We calculate the density of 12 crystals of space group P-62m one after another, with PBEsol in the unnamed code, until one lands within 0.300 g/cm³ of 9.290 g/cm³.

For every candidate, the mean atomic mass is known in advance:

```
candidate,mean atomic mass (u)
ScRuGe,73
HfTiSi,85
Zr6TeSe5,89
Zr3Al3Cu2Pd,65
TaW2N3,98
TiO,32
ScTa5,158
Zr3Al3PdIr2,94
V3As2Se3,67
TiTlNi,104
ZrRuSi,73
ZrO,54
```

Earlier results for crystals of space group P-62m show a trend: the mean atomic masses and densities mostly rise together. This trend steers the choice of the next candidate.

1. The first calculation treats Zr6TeSe5 and yields 7.426 g/cm³.
2. Since the value is too low, we choose TiTlNi, whose mean atomic mass is higher at 104 u. Its result is 10.816 g/cm³.
3. By a straight line through the last two results, the target lies near a mean atomic mass of 97 u. Closest among those left is TaW2N3 with 98 u, and it gives 15.968 g/cm³.
4. For TaW2N3, the value moves the wrong way. The mean atomic mass alone does not settle the outcome. Since the value is too high, we choose Zr3Al3PdIr2, whose mean atomic mass is lower at 94 u. Its result is 9.131 g/cm³.

This crystal meets the target of 9.290 g/cm³. The search ends after four runs.